Among 11 sheets that contain tellurium, one with an electron affinity of 4.2 eV within 0.1 eV is sought. r2SCAN calculations in VASP treat one candidate at a time. All crystal structures are those relaxed with PBEsol before the present runs. Earlier calculations give the band gap of each candidate, listed below.

| candidate | band gap (eV) |
|---|---|
| SbAsTe2Se | 0.92 |
| Bi4Sb2Te9 | 1.04 |
| ScSb3Te3Se3 | 0.85 |
| CrGeTe3 | 0.52 |
| PdPtTe2S2 | 1.30 |
| Bi2Sb2Te5S | 0.88 |
| MoTe2 | 1.31 |
| GeSnSb4Te4Se4 | 0.34 |
| GeTe | 0.63 |
| Hf3Te2Se2S2 | 0.00 |
| Zr2TeSeS2 | 0.47 |

The candidates are sheets that contain tellurium. Earlier results for sheets that contain tellurium indicate that a larger band gap mostly comes with a smaller electron affinity, and this guides which candidate is tried.

1. Starting with PdPtTe2S2, the calculated electron affinity is 3.8 eV.
2. This is too low, so a crystal with a smaller band gap is next: SbAsTe2Se, with 0.92 eV. It gives 4.0 eV.
3. A linear estimate through the last two points gives a band gap of about 0.54 eV, so CrGeTe3, at 0.52 eV, is next. It yields 4.5 eV.
4. Drawing a straight line through the last two results gives a band gap near 0.76 eV. ScSb3Te3Se3, with 0.85 eV, is the closest left and gives 4.4 eV.
5. Above target, so a larger band gap is needed. Bi2Sb2Te5S, at 0.88 eV, gives 4.3 eV.

This matches the target of 4.2 eV within the tolerance, so the crystal is the one looked for.